## Locating the strain along [0001] under uniaxial stress that yields a desired mean nearest-neighbour distance for AlGaInP3 (P3m1)

At which strain along [0001] under uniaxial stress does the mean nearest-neighbour distance of AlGaInP3 (P3m1) reach 2.3939 Å, within 0.0010 Å? We answer this with PBEsol calculations in VASP 6.6.1. No setting other than 0, +0.8, +1.6 and +2.4 % can be sampled.

A first calculation at 0 % returns 2.3864 Å. The value obtained so far is too low. It is known that stretching a crystal usually moves its atoms apart, so the search moves to +0.8 % and obtains 2.3932 Å. The search ends at +0.8 %, where the result of 2.3932 Å matches 2.3939 Å within tolerance, after two runs.